Finding the pressure at which InP (zinc blende) reaches a target phonon-limited electron mobility at 300 K

To answer at which pressure the phonon-limited electron mobility at 300 K of InP (zinc blende) reaches 3620 cm²/(V s) within 30 cm²/(V s), runs with PBEsol in Quantum ESPRESSO 7.5 are carried out. The mobility also draws on other calculations: HSE06 bands from VASP, and GGA electron–phonon couplings from Quantum ESPRESSO. Within this work, runs are possible at 0, 1, 2 and 3 GPa and at no other settings.

Starting at 0 GPa, the calculation gives 3680 cm²/(V s). A value that is too high at an end of the range leaves just one direction to go. So the search moves to 1 GPa. This run gives 3528 cm²/(V s). Between the neighbouring settings 0 GPa and 1 GPa, the results bracket the target of 3620 cm²/(V s) without either falling inside the tolerance. The search therefore finds no suitable setting. Closest is 0 GPa, which gives 3680 cm²/(V s), and a straight line between the two results meets the target at about 0.4 GPa.